Target: a volume per atom of 31.47 Å³ within 0.01 Å³ for MgCd2Te2Se (P3m1). Variable: strain along [1-100] under uniaxial stress. Calculations: PBEsol, Quantum ESPRESSO. Runs can be made only at -2.4, -1.6, -0.8 and 0 %.

Starting at -2.4 %: 31.31 Å³.

The value so far is too low. Since stretching a crystal usually gives it more volume, the next setting is -0.8 %, on the side this indicates. It gives 31.47 Å³. This is within the tolerance, and the search ends.